Target: a Fermi velocity of 4.95 ×10⁵ m/s for TiIr3 (Cu3Au type), within 0.01 ×10⁵ m/s. Parameter: pressure. Method: r2SCAN in VASP. Settings other than 0, 2, 4, 6 and 8 GPa cannot be run.

A first calculation at 2 GPa yields 4.87 ×10⁵ m/s. The value lies below the target. To fix the direction, a further run at 6 GPa is made. It gives 4.95 ×10⁵ m/s. This is within the tolerance, and the search ends.